## Search over biaxial strain in the (110) plane for the band gap of ZrO2 (P4_2/nmc)

Goal: find the biaxial strain in the (110) plane at which the band gap of ZrO2 (P4_2/nmc) reaches 6.053 eV, within 0.010 eV. Calculated with HSE06@PBE in GPAW. Geometry came from an earlier relaxation with PBE, not with the method used here. The available settings are -3.6, -2.4, -1.2 and 0 %. Nothing in between can be run.

Run 1, at −3.6 %, gives 5.783 eV. The first run used the setting at one end of the range. Its value was too low. Only settings on one side are left, so −1.2 % is next. It gives 6.013 eV. Right direction, not far enough. Next: 0 %. It gives 6.058 eV. The result is within the tolerance. The search is finished after three runs.